## Tuning the density of Sr2CaMgCu4Sb4 (C2/m) through the biaxial strain in the (001) plane

Here the task is to find which biaxial strain in the (001) plane gives Sr2CaMgCu4Sb4 (C2/m) a density of 5.656 g/cm³, within 0.008 g/cm³, and r2SCAN calculations in the unnamed code do the work. What we have to work with is a fixed set of settings, namely -1, -0.5, 0, +0.5 and +1 %.

Beginning at +1 %, the result is 5.642 g/cm³.

The value so far is too low, and since stretching a crystal usually lowers its density, the next setting to try is 0 %, which gives 5.722 g/cm³.

The results at 0 % and +1 % bracket the target. Running at +0.5 %, between the two, gives 5.682 g/cm³.

Here the search ends without a setting that works. The target of 5.656 g/cm³ lies between the results for +0.5 % and +1 %, which are neighbours among the available settings, but neither result is within the tolerance. The closer of the two is +1 %, with 5.642 g/cm³, and a straight line between the two results would reach the target at about +0.83 %.